# The elastic constant C33 of crystals of three elements and a search for a set value

Among 11 crystals of three elements, we search for an elastic constant C33 of 284.3 GPa, with a tolerance of 9.0 GPa. The elastic constant C33 is calculated for one candidate after another, with PET-OMat-S in UPET.

We already have the mean nearest-neighbour distance for each candidate from earlier calculations. Here they are.

```
candidate          mean nearest-neighbour distance (Å)
Al2Cu5Ag (R-3m)                                  2.512
NbMoN2 (R-3m)                                    2.185
HfNb2C (P6_3/mmc)                                2.440
BaZn2B2 (I4/mmm)                                 2.431
BaZrAl6 (P4/mmm)                                 2.980
V6BiSb (P-6m2)                                   2.582
MgOsO3 (R-3)                                     2.005
LaGa5Fe (P4/mmm)                                 2.687
ScInN2 (P4/mmm)                                  2.303
CdCuS2 (R3m)                                     2.357
Hf2W3N5 (P-6m2)                                  2.198
```

For crystals of three elements, earlier results show that the mean nearest-neighbour distance and the elastic constant C33 mostly move in opposite ways. So a larger mean nearest-neighbour distance points to a lower elastic constant C33. I chose candidates with this in mind. For CdCuS2, the first candidate, we get 102.5 GPa. Since the result is too low, we look for a smaller mean nearest-neighbour distance. MgOsO3 has 2.005 Å. Its result is 284.4 GPa. With 284.4 GPa, MgOsO3 meets the target. The search took two runs in total.